Task: find which of 11 crystals of two elements has an effective electron mass of 0.223 mₑ, within 0.010 mₑ. The effective electron mass is calculated for one candidate at a time, with PBEsol+D3 in SIESTA 5.4.2. Band gap for each candidate, known from earlier calculations:

```
candidate     structure  band gap (eV)
NaH           rock salt           3.70
ZnS         zinc blende           2.43
NaI           rock salt           3.95
KF            rock salt           6.22
NaCl          rock salt           5.16
CO2                C2/c           6.71
InSe           P6_3/mmc           0.30
SrO           rock salt           3.15
Li3Sb             Fm-3m           0.71
MgS              P6_3mc           3.46
Na2Te      antifluorite           2.21
```

For crystals of two elements, earlier results show a trend: those with a larger band gap mostly have a larger effective electron mass. The search uses this.

Start: NaCl, with an effective electron mass of 0.387 mₑ.

Too high. Next is a crystal with a smaller band gap: NaH, at 3.70 eV. It gives 0.449 mₑ.

The run on NaH did not follow the band gap trend. The result moved away from the target. The search goes on. To bring the value down, Na2Te is taken next, with a smaller band gap of 2.21 eV. It gives 0.217 mₑ.

Result accepted: Na2Te, with 0.217 mₑ. Total: three runs.